Finding the thickness of a film with (111) faces that gives CaF2 (fluorite) a chosen band gap

Using HSE06@PBE in GPAW, I searched for the thickness of a film with (111) faces at which CaF2 (fluorite) has a band gap of 8.64 eV, with a tolerance of 0.01 eV. Before these calculations, the structures were relaxed using a different method, PBE. Only a fixed set of settings was available for the calculations, namely 6.4, 9.6, 12.7 and 15.9 Å, so the answer has to be one of these.

At 12.7 Å, the first calculation gives 8.67 eV. This is too high, and one run does not show which way to go, so a second run was made at 15.9 Å. It gives 8.69 eV. Going the other way, to 6.4 Å, gives 8.55 eV. The target lies between the results at 6.4 Å and 12.7 Å, so the next run was at 9.6 Å, between the two. It gives 8.64 eV. This is close enough to 8.64 eV to meet the tolerance, and so the search ended.